**Screening of crystals that contain gallium by band gap**

Which of 13 crystals that contain gallium has a band gap of 2.10 eV, within 0.08 eV? Candidates were calculated one at a time with WC in FLEUR. Before these calculations, the structures had been relaxed with PBE. Each candidate's mean atomic mass, known beforehand, is given in the table below.

| candidate | mean atomic mass (u) |
|---|---|
| La2GaInO6 (R-3) | 55.8 |
| AlGa2As3 (P3m1) | 65.2 |
| Ga2InCuO4 (P-6m2) | 47.7 |
| AlGaIn2O6 (P-6m2) | 42.2 |
| ScAl2Ga2N5 (P-1) | 30.8 |
| LuGaSn (Imma) | 121.1 |
| InGaZnO4 (R3m) | 44.8 |
| GaInO3 (P6_3/mmc) | 46.5 |
| GaSbN2 (P3m1) | 54.9 |
| MnGaNi2 (Heusler) | 60.5 |
| AlGaCu2O4 (P-3m1) | 36.0 |
| Al3Ga3Sb2As4 (Pm) | 69.4 |
| GaPb3 (Fm-3m) | 172.8 |

The candidates were ordered using earlier results for crystals that contain gallium: in those, a higher mean atomic mass mostly meant a smaller band gap.

GaPb3 came first and gave a band gap of 0.00 eV. The value was below the target. A lower mean atomic mass was needed, and Al3Ga3Sb2As4, at 69.4 u, gave 0.00 eV. Being too low, the result pointed to a lower mean atomic mass. ScAl2Ga2N5 (30.8 u) was calculated next and gave 2.08 eV. That result was within the tolerance, and the search among the crystals ended with this one.